Question: at which share of Mg replaced by Zn does the mean nearest-neighbour distance of Mg2Si (antifluorite) reach 2.63 Å, within 0.01 Å? We answer this with HISS calculations in the unnamed plane-wave code. The list of possible settings is fixed: 0, 25, 50, 87.5 and 100 %. Runs at other settings are not possible.

We start at 25 %. The result is 2.70 Å. Too high so far. We do not yet know which way to move, so we test 50 %. This gives 2.63 Å. That is close enough to 2.63 Å. We stop after two runs.